The task in this exercise is to find the share of Ge replaced by Si that brings the entropy at 298 K of GeO2 (rutile) to 11.4 J/(K·mol of atoms), to within 0.3 J/(K·mol of atoms), using PBEsol as implemented in VASP 6.6.1. Calculations are available only at the following settings: 0, 25, 50, 75 and 100 %.

We begin at 100 % and obtain 8.3 J/(K·mol of atoms).

Since the opening run sat at an end of the available settings and fell short of the target, the search can move in one direction only. The next candidate is 75 %, which yields 9.7 J/(K·mol of atoms).

The linear estimate from the last two runs is about 45 %. Taking the nearest setting, 50 %, we find 11.2 J/(K·mol of atoms).

Here the result meets the target within the tolerance, and the search is complete after three runs.